Target: density of CoNiSiGe (P2_1) equal to 7.508 g/cm³, within 0.005 g/cm³. The strain along [010] under uniaxial stress needed is found from PBE calculations in VASP. Only the settings 0, +1.2, +2.4 and +3.6 % are available for calculation.

The search begins at 0 %, which gives 7.569 g/cm³. The value so far is too high. Since stretching a crystal usually lowers its density, the next setting was taken on the side this indicates: +2.4 %, which gave 7.505 g/cm³. At +2.4 %, 7.505 g/cm³ lies within the tolerance. The search ends after two runs. Interpolation between the runs puts the exact value of 7.508 g/cm³ at about +2.29 %.